For Mo4Te4Se3S (P3m1), the strain normal to the plane is to be brought to 0.3 %, within 0.1 %, by varying the biaxial strain in the (0001) plane. Calculations with PBE+D3(BJ) in VASP supply the values. No setting other than -1.6, -0.8, +0.8 and +1.6 % is available for a run.

The search begins at +1.6 %, which gives -0.7 %.

So far the result is too low. It is known that a crystal that is stretched in a plane usually gets thinner across it. The search therefore moves to -0.8 %, which gives 0.3 %.

The target was 0.3 %. This result is within the tolerance, so no further run is needed.